# The pressure at which ZnSnO3 (R32) reaches a chosen band gap

We look for the pressure that brings the band gap of ZnSnO3 (R32) to 4.062 eV, allowing a deviation of 0.020 eV. The runs are PBE0@PBE calculations carried out in GPAW 26.7.0. The crystal structures had been relaxed beforehand with a different method, PBEsol. Here the available settings are 0, 5, 10 and 15 GPa, and results exist for no others.

We begin at 0 GPa and obtain 3.741 eV. We started at one end of the available settings, and the value there is too low. Only the settings on the opposite side can help, so the next run uses 5 GPa and yields 3.909 eV. Taking the last two runs as points on a straight line puts the target at roughly 9.6 GPa. Running at 10 GPa, as near to that as the settings allow, gives 4.057 eV. The result agrees with 4.062 eV to within the tolerance, and no further runs are needed.